The biaxial strain in the (110) plane at which the minimum optical phonon frequency of LiCl (rock salt) attains 160.7 cm⁻¹, within 2.0 cm⁻¹, was located by means of PBEsol calculations in Quantum ESPRESSO. Runs are available at -2, -1, +1 and +2 % and at no other settings.

The first run was performed at +1 % and gave 183.7 cm⁻¹. The result lies above the target. To establish the trend, a second point was calculated at −2 %, giving 210.4 cm⁻¹. As the result moved the wrong way, the next point was chosen on the opposite side, at +2 %, where the value was 161.3 cm⁻¹. With this value inside the tolerance, the search was concluded.